Finding a crystal with a given band gap among crystals of space group Cm

Among 10 crystals of space group Cm, one with a band gap of 1.2 eV, within 0.1 eV, was to be found. Candidates were calculated one at a time with LDA in the unnamed plane-wave code. Listed below is the volume per atom of each candidate, taken from earlier calculations.

| candidate | volume per atom (Å³) |
|---|---|
| Zn7BeO8 | 10.6 |
| GaAlN2 | 10.6 |
| GaInP2 | 22.0 |
| Ga3AlN4 | 10.8 |
| ScGa7N8 | 11.4 |
| C | 5.5 |
| Ga2AsN | 15.8 |
| YAl7N8 | 11.0 |
| Al3InN4 | 11.3 |
| Al3InSb4 | 29.6 |

Earlier results for crystals of space group Cm show that those with a larger volume per atom mostly have a smaller band gap, and this was used to guide the choice of candidates.

1. For Ga2AsN, the first candidate, the band gap came out as 0.0 eV.
2. To bring the result up, Zn7BeO8 was taken next, as its volume per atom of 10.6 Å³ is smaller. It gave 1.2 eV.

This crystal is therefore the one that was looked for, and the search was ended there.